The mean nearest-neighbour distance of W (bcc) should come to 2.744 Å, within 0.004 Å. Calculations in VASP 6.6.1 with AM05 show at which biaxial strain in the (001) plane this happens. Runs are possible only at -3, -1.5, 0, +1.5 and +3 %.

The first try uses +1.5 % and yields 2.733 Å.

Because stretching a crystal usually moves its atoms apart, a value that is too low calls for a step toward +3 %. That run yields 2.752 Å.

No setting reaches 2.744 Å within the tolerance. +1.5 % and +3 % are neighbours, and their results bracket the target, but neither lies within the tolerance. The closest is +3 %, with 2.752 Å. A straight line between the two results reaches 2.744 Å at about +2.4 %.